## Finding the thickness of a film with (110) faces at which CuPd (CsCl type) reaches a target mean nearest-neighbour distance

We want a mean nearest-neighbour distance of 2.5623 Å for CuPd (CsCl type), within 0.0005 Å. The setting to change is the thickness of a film with (110) faces. All runs are r2SCAN calculations in the unnamed plane-wave code. The available settings are 6.3, 10.5, 14.7 and 18.8 Å. Runs at any other setting are not possible.

We begin with 18.8 Å and obtain 2.5701 Å. The first run already sat at an end of the range and came out too high. So the search can only move in one direction. We try 14.7 Å next. It gives 2.5673 Å.

We moved the right way but not far enough. At 6.3 Å we get 2.5598 Å. The target lies between the results at 6.3 Å and 14.7 Å. So we try 10.5 Å, which lies between them. It gives 2.5624 Å. That is within the tolerance, so the search stops here.